Exercise: at which pressure does the mean nearest-neighbour distance of NiCu (Cmmm) reach 2.412 Å, within 0.002 Å? We answer this with WC calculations in SIESTA 5.4.2. Consider only 0, 3, 6, 9 and 12 GPa, since runs at any other setting are not possible here.

We begin at 0 GPa and obtain 2.418 Å.

The current result is too high. It is known that pressure usually brings the atoms closer together. The search therefore moves to 3 GPa, which gives 2.409 Å.

The target 2.412 Å is bracketed by the adjacent settings 0 GPa and 3 GPa, but no setting gives a result within the tolerance. Of the two, 3 GPa is closer, at 2.409 Å. A linear estimate places the target at about 2.0 GPa.